The aim is to find, among 12 films that contain arsenic, one with an ionisation energy of 5.387 eV, within 0.020 eV. Candidates are calculated one by one with LDA in CP2K. The geometries used here were relaxed with PBEsol in an earlier step.

The band gap of every candidate is known from earlier calculations:

| candidate | crystal structure | film | band gap (eV) |
|---|---|---|---|
| Ga4InAs2P3(010) | Cm | 4.0 Å | 1.630 |
| Al2GaBSb2As2(010) | Cm | 10.0 Å | 0.678 |
| Al2In2AsN3(010) | Cm | 7.0 Å | 0.878 |
| Ga5InAs6(010) | Cm | 12.2 Å | 0.805 |
| Al3InBi3As(010) | Cm | 4.4 Å | 1.312 |
| AlAs(10-10) | wurtzite | 6.9 Å | 1.576 |
| AlGa3As3P(11-20) | R3m | 9.9 Å | 0.738 |
| Al2GaIn3As3P3(010) | Cm | 6.1 Å | 0.443 |
| AlB3As2P2(010) | Cm | 3.4 Å | 1.345 |
| Ga4SbAsP2(010) | Cm | 10.0 Å | 0.664 |
| GaBAs2(11-20) | R3m | 3.7 Å | 1.413 |
| Al4AsP3(11-20) | R3m | 7.8 Å | 1.236 |

The choice draws on earlier results for films that contain arsenic: there, a larger band gap usually comes with a higher ionisation energy.

For Al2GaIn3As3P3(010), the first candidate, the ionisation energy comes out as 5.328 eV. Since the result lies below the target, Ga4SbAsP2(010) comes next, with a larger band gap of 0.664 eV. Its value is 5.075 eV. Against the rule of thumb, Ga4SbAsP2(010) lands further from the target. The band gap alone does not decide the outcome, and the search continues. Since the result lies below the target, Al4AsP3(11-20) comes next, with a larger band gap of 1.236 eV. Its value is 5.762 eV. The last two results, joined by a straight line, place the target at a band gap of about 0.924 eV. Al2In2AsN3(010), at 0.878 eV, is nearest and gives 5.390 eV. This crystal is the one sought, and the search ends.